The search covers 12 crystals of space group P3m1 and seeks a minimum optical phonon frequency of 78.02 cm⁻¹, within 3.00 cm⁻¹. The minimum optical phonon frequency of each candidate is calculated separately with PBEsol in the unnamed code.

The bulk modulus of the candidates, as obtained in earlier calculations, is summarised in the following table.

| candidate | bulk modulus (GPa) |
|---|---|
| Hg6Se5S | 52 |
| ZrCuN2 | 199 |
| NbWSi2C4 | 222 |
| YGaInN3 | 182 |
| Hf2WCN2 | 291 |
| CuAgRu | 193 |
| HfAl2W3C2 | 202 |
| ZrTa3Al2C2 | 186 |
| AuPdSnSb | 105 |
| HfNbW2N4 | 342 |
| Hg6Te3Se2S | 46 |
| MgCd3Te2Se2 | 44 |

Earlier results for crystals of space group P3m1 show that those with a higher bulk modulus mostly have a higher minimum optical phonon frequency. This guides the choice of candidates. First, ZrTa3Al2C2 is calculated, giving a minimum optical phonon frequency of 65.08 cm⁻¹. The result lies below the target. The search therefore moves to NbWSi2C4, whose bulk modulus is higher at 222 GPa, and obtains 79.59 cm⁻¹. This is the crystal that was looked for, and the search ends.